What biaxial strain in the (100) plane puts the in-plane stress of LuOs2Si2 (I4/mmm) at 3.756 GPa? Within 1.000 GPa is good enough. We try settings one by one with PET-OMat-S in UPET 0.3.1. We can't pick any setting we like. We can run at -3, -1.5, +1.5 and +3 %, and only there.

At -3 %, the result is -11.247 GPa. That's our starting point. The last value was too low. We know more stretching needs more tensile stress. That tells us the side to search. +1.5 % is next, and it gives 4.310 GPa. Close enough to 3.756 GPa. We can stop.